**Which of the films with (0001) faces has the surface energy I was after**

To find which of 13 films with (0001) faces reaches a surface energy of 2.009 J/m² (within 0.100 J/m²), I ran r2SCAN in GPAW on one candidate after another. From earlier calculations I already had the mean nearest-neighbour distance of each candidate:

```
candidate    crystal structure    film  mean nearest-neighbour distance (Å)
Hf(0001)                   hcp   7.5 Å                                3.052
B6P(0001)                 R-3m   7.9 Å                                1.725
Al(0001)              P6_3/mmc  16.5 Å                                2.812
B(0001)                   R-3m   4.2 Å                                1.703
Zr(0001)                P6/mmm   8.3 Å                                2.980
LuAl3(0001)           P6_3/mmc   9.2 Å                                2.823
CrSi2(0001)             P6_422   8.4 Å                                2.389
Zr3Al(0001)           P6_3/mmc   7.5 Å                                2.992
Li(0001)                   hcp  10.0 Å                                3.026
HfC(0001)             P6_3/mmc   7.0 Å                                2.220
Cu3Sn(0001)           P6_3/mmc   4.3 Å                                2.593
Te(0001)                P3_121   6.0 Å                                3.104
Cu(0001)                   hcp  10.3 Å                                2.532
```

I chose the next candidate using a trend from earlier results: for films with (0001) faces, a larger mean nearest-neighbour distance mostly means a lower surface energy.

I started with Cu(0001), which gives 1.559 J/m².

That is too low. The next candidate has a smaller mean nearest-neighbour distance. It is CrSi2(0001), at 2.389 Å, and it gives 1.982 J/m².

So this crystal is the answer, after two runs.